## The mean nearest-neighbour distance of SiO2 (P6_3/mmc) as a function of pressure

The question is this. At which pressure does the mean nearest-neighbour distance of SiO2 (P6_3/mmc) reach 1.605 Å, within 0.001 Å? We answer it with calculations using r2SCAN in GPAW. Not every setting can be computed. The runs are limited to 0, 2, 4 and 6 GPa.

At 0 GPa, the starting point, the value comes out as 1.611 Å.

Here the result is too high. Since pressure usually brings the atoms closer together, we can tell where to look rather than guess. The next run uses 2 GPa, and it yields 1.604 Å. That value is near enough to the target, so we stop after two runs.